## Locating a target film height for TlI (single layer) by scanning the biaxial strain in its plane

The target is a film height of 3.283 Å (within 0.010 Å) for TlI (single layer). Calculations with LDA in SIESTA 5.4.2 locate the required biaxial strain in its plane. We considered exclusively the values 0, +1.5, +3 and +6 %.

We start at 0 % and obtain 3.432 Å. Here the first setting, taken from one end of the range, gave too high a result. Consequently, the search moves to +3 %, which gives 3.289 Å. The result agrees with the target of 3.283 Å within the tolerance, and the search is complete.